### Which biaxial strain in the (010) plane brings the strain normal to the plane of WMoN2 (Pmm2) to a set value?

The task is to find the biaxial strain in the (010) plane at which WMoN2 (Pmm2) has a strain normal to the plane of 1.32 %, within 0.10 %. Calculations with PBE in VASP 6.6.1 provide the answer. You can run the calculation only at -2, -1, +1 and +2 %.

The search begins at +2 %, which gives -1.26 %. The current value is too low. From physics we know that a crystal that is stretched in a plane usually gets thinner across it, so -1 % is the sensible next choice. It yields 0.63 %. Drawing a straight line through the last two results puts the target near -2.1 %. The run at -2 %, the nearest setting, gives 1.33 %. The value is within the tolerance, and the search ends after three runs.